### Search over biaxial strain in the (001) plane for a specified density of GeSn3O8 (Pmmm)

The question is at which biaxial strain in the (001) plane the density of GeSn3O8 (Pmmm) reaches 6.918 g/cm³, within 0.008 g/cm³. Calculations with rigid-ion Morse in LAMMPS 22 Jul 2025 are used to answer it. The accessible settings are limited to -1.5, -1, -0.5 and 0 %, and the answer is therefore confined to these values.

The first run, at 0 %, gave 6.807 g/cm³.

The present result is too low, and because stretching a crystal usually lowers its density, the appropriate side of the range is clear. The next run, at −1 %, returned 6.917 g/cm³. The target is thus met within the tolerance, and the search concludes.